# Screening boron-doped crystals for a target maximum gap near the Fermi level

LDA calculations in CP2K, done one candidate at a time, are used to find which of 9 boron-doped crystals has a maximum gap near the Fermi level within 0.080 eV of 1.767 eV.

The distance to the site's neighbours of each candidate is known from earlier calculations and is listed in the table below.

| candidate | crystal structure | defect | mean distance to neighbours (Å) |
|---|---|---|---|
| Cu2HgSiSe4 | I-4 | B-doped, cell of 32 atoms | 2.0876 |
| Si7Ge3 | Cm | B-doped, cell of 30 atoms | 2.0457 |
| Si13Ge | Cm | B-doped, cell of 28 atoms | 2.0427 |
| Si13Sn | R3 | B-doped, cell of 28 atoms | 2.0895 |
| ZnAlPS | R3m | B-doped, cell of 64 atoms | 2.0081 |
| SiC | wurtzite | B-doped, +1.5% biaxial strain in the (0001) plane, cell of 36 atoms | 1.9501 |
| Si3Ge4Sn | Pmm2 | B-doped, cell of 32 atoms | 2.0999 |
| Si3Ge2 | R-3m | B-doped, cell of 30 atoms | 2.0976 |
| Al5InN6 | Cm | B-doped, cell of 24 atoms | 1.6945 |

Earlier results for boron-doped crystals show that those with a larger distance to the site's neighbours mostly have a smaller maximum gap near the Fermi level, and we use this to guide the choice.

First, B-doped Si13Ge is calculated, with a result of 0.350 eV. The value is too low. B-doped SiC, whose distance to the site's neighbours is smaller at 1.9501 Å, comes next and gives 2.146 eV. From a straight line through the two most recent results, the target corresponds to a distance to the site's neighbours of about 1.9696 Å. The closest remaining crystal is B-doped ZnAlPS (2.0081 Å), with a result of 1.800 eV. With this result inside the tolerance, the search stops here, after three runs.